Looking through crystals of space group Pmc2_1 that contain nickel for a given Debye temperature

Which of these 11 crystals of space group Pmc2_1 that contain nickel has a Debye temperature of 312 K, within 5 K? We find out by running MACE-MPA-0 in MACE 0.3.16 on one candidate at a time. Here is the volume per atom for each candidate, taken from earlier calculations.

\begin{tabular}{lr}
\hline
candidate & volume per atom (Å³) \\
\hline
NiIrSi2 & 13.305 \\
NiRuGe2 & 14.396 \\
Ti2NiPdSi2 & 14.081 \\
NiPtSiGe & 14.438 \\
CoNiSiGe & 12.628 \\
ScTaGa2Ni2 & 15.027 \\
NiPdSiGe & 14.175 \\
NiIrSiGe & 14.087 \\
Ni2SiGe & 12.867 \\
ZrNiSi2 & 14.968 \\
NiIrGe2 & 14.783 \\
\hline
\end{tabular}

Earlier results for crystals of space group Pmc2_1 that contain nickel show that those with a larger volume per atom mostly have a lower Debye temperature. We use that to pick which candidate to try.

We try NiIrSi2 first and find 395 K.

Too high. We move to a larger volume per atom and take NiPtSiGe, whose volume per atom is 14.438 Å³. It gives 341 K.

That lands too high. We choose ZrNiSi2, which has a larger volume per atom of 14.968 Å³, and get 449 K.

Here ZrNiSi2 pulls us away from the target, contrary to what volume per atom suggests. So volume per atom is not all that matters, and we continue. Since we're above the target, we try ScTaGa2Ni2, with its larger volume per atom of 15.027 Å³. It gives 311 K.

This crystal meets 312 K, and we need to look no further.